### Finding the pressure that sets the volume per atom of Si3Ge4Sn (Amm2)

The volume per atom of Si3Ge4Sn (Amm2) should come to 23.2 Å³, give or take 0.1 Å³. We vary the pressure and compute the volume per atom with PBE in GPAW. The search is limited to 0, 1, 2, 3 and 4 GPa. Runs at other settings are not possible.

At 0 GPa, the first run gives 23.9 Å³. Because pressure lowers the volume per atom, a result that is too high calls for a move toward 1 GPa. That run gives 23.5 Å³. A linear estimate from the last two runs points to about 1.8 GPa. We run the nearest setting, 2 GPa, and get 23.2 Å³. This is within the tolerance, so the search ends.

Below is the full list of runs, in the order they were made.

| pressure (GPa) | volume per atom (Å³) |
|---|---|
| 0 | 23.9 |
| 1 | 23.5 |
| 2 | 23.2 |